Among 9 crystals that contain phosphorus, one with an effective electron mass of 0.31 mₑ within 0.02 mₑ is sought. GLLB-SC calculations in GPAW, one candidate at a time. Structures were relaxed beforehand with HSE06.

Each candidate's minimum direct gap is already known from earlier calculations:

```
candidate	structure	minimum direct gap (eV)
B8SbAsP6	Amm2	1.633
Cd2SiSnP4	I-4	2.175
CdP2	Pna2_1	2.672
GaInP2	P3m1	1.157
ZnSnAsP	I2_12_12_1	0.870
GaBAsP	R3m	1.591
SiSnPb2P4	I-4	0.780
Ca2SiSnP4	I-4	2.973
Al3InP4	Amm2	2.582
```

Among crystals that contain phosphorus, those with a larger minimum direct gap have mostly had a larger effective electron mass in earlier results, which guides the search.

Candidate 1 is GaInP2, with an effective electron mass of 0.19 mₑ. Since the target is undershot, the next candidate is GaBAsP, whose minimum direct gap is larger at 1.591 eV, and it returns 0.31 mₑ. Close enough to 0.31 mₑ, so this is the crystal sought.